Calculations with r2SCAN, run in VASP, are used to find the biaxial strain in the (001) plane at which Ge2SeS (Pmc2_1) has a band gap of 1.358 eV to within 0.030 eV. Structures come from an earlier relaxation with rev-vdW-DF2. Runs can be performed only at -1.2, 0, +1.2 and +2.4 %.

Starting at 0 % gives 1.071 eV. Too low, but a single run cannot show which way to go. A second run at -1.2 % gives 0.771 eV. By a linear estimate the target lies at about +1.1 %. The nearest setting is +1.2 %, and it returns 1.348 eV. This is within the tolerance, so the search ends.